The question is at which strain along [0001] under uniaxial stress the c-axis lattice thermal conductivity at 300 K of SrMg2As2 (P-3m1) reaches 4.99 W/(m K), within 0.10 W/(m K). Calculations with PET-OMAD-S in UPET 0.3.1 answer it. The available settings are limited to 0, +1.5, +3 and +4.5 %.

At 0 %, the first run gives 6.37 W/(m K).

With the starting setting at the edge of what is available and its result above the target, the search can only proceed in one direction. It moves to +1.5 %, where the calculation returns 5.90 W/(m K).

Drawing a straight line through the last two results gives about +4.4 % for the target. The nearest setting available is +4.5 %. It yields 4.62 W/(m K).

A straight line through the two latest runs suggests about +3.6 %. The run is made at +3 %, the closest available setting. It gives 5.35 W/(m K).

Between +3 % and +4.5 % the result passes the target of 4.99 W/(m K). Neither of these neighbouring settings lands within the tolerance. There is no further setting between them. The closest is +3 %, giving 5.35 W/(m K). Linear interpolation places the target at about +3.7 %.

The table below lists all runs described above, in the order in which they were made.

```
strain (%)  c-axis lattice thermal conductivity at 300 K (W/(m K))
0                                                             6.37
1.5                                                           5.90
4.5                                                           4.62
3                                                             5.35
```